Question: which of 8 films with (100) faces reaches a surface energy of 1.899 J/m², within 0.030 J/m²? I answer it one calculation at a time, with MACE-MPA-0+D3(BJ) in MACE 0.3.16.

Earlier calculations give the mean nearest-neighbour distance of each candidate:

\begin{tabular}{lrrr}
\hline
candidate & crystal structure & film & mean nearest-neighbour distance (Å) \\
\hline
Al4GaP5(100) & Imm2 & 7.8 Å & 2.3236 \\
NbGaO4(100) & C2/m & 6.0 Å & 1.9125 \\
Al4GaSb5(100) & Imm2 & 8.7 Å & 2.6465 \\
KLaTi2O6(100) & I-42m & 8.2 Å & 2.0063 \\
ZnGeN2(100) & Pna2\_1 & 8.2 Å & 1.8632 \\
AlIn2Cu3O6(100) & C2/m & 15.2 Å & 1.9069 \\
ZrHfSe4(100) & I-4m2 & 7.9 Å & 2.5616 \\
KLaTiO4(100) & P4/nmm & 9.5 Å & 2.1114 \\
\hline
\end{tabular}

For films with (100) faces, I know from earlier results that the surface energy is mostly lower when the mean nearest-neighbour distance is larger. I pick candidates accordingly.

1. The first calculation, for Al4GaSb5(100), gives 0.707 J/m².
2. That is below the target. Next is ZnGeN2(100), with a smaller mean nearest-neighbour distance of 1.8632 Å. Result: 1.891 J/m².

This crystal fits, which ends the search.